# Screening crystals of two elements for a chosen bulk modulus

Runs with vdW-DF in SIESTA are used to find a crystal with a bulk modulus of 58 GPa, within 8 GPa. There are 10 crystals of two elements to choose from, and they are calculated one at a time.

The table shows the mean nearest-neighbour distance for each candidate. These values were obtained in earlier calculations.

| candidate | structure | mean nearest-neighbour distance (Å) |
|---|---|---|
| Si3N4 | P6_3/m | 1.758 |
| ZnO | P4_2/mnm | 1.993 |
| ZnO | rock salt | 2.190 |
| LiMg | P4/mmm | 2.998 |
| LiAg | CsCl type | 2.787 |
| ZnO | zinc blende | 2.029 |
| OsS2 | Pa-3 | 2.373 |
| LiMg | CsCl type | 2.991 |
| Co3Mo | Cu3Au type | 2.565 |
| Mg2Si | antifluorite | 2.785 |

Within crystals of two elements, the bulk modulus is mostly lower where the mean nearest-neighbour distance is larger. This rule from earlier results directs the search.

Candidate 1 is OsS2, with a bulk modulus of 165 GPa.

This result is too high. A crystal with a larger mean nearest-neighbour distance is therefore next. This is LiMg (CsCl type), with a mean nearest-neighbour distance of 2.991 Å. It gives 25 GPa.

A linear estimate from the last two results gives a mean nearest-neighbour distance of about 2.845 Å. The closest remaining candidate is LiAg, with 2.787 Å. Its result is 46 GPa.

A straight line through the last two results puts the target at a mean nearest-neighbour distance of about 2.670 Å. Among the remaining candidates, Co3Mo comes nearest, at 2.565 Å. It gives 242 GPa.

The straight line through the last two results points to a mean nearest-neighbour distance of about 2.773 Å. The next candidate is Mg2Si, at 2.785 Å. Its value is 53 GPa.

This is within the tolerance. This crystal is the one sought.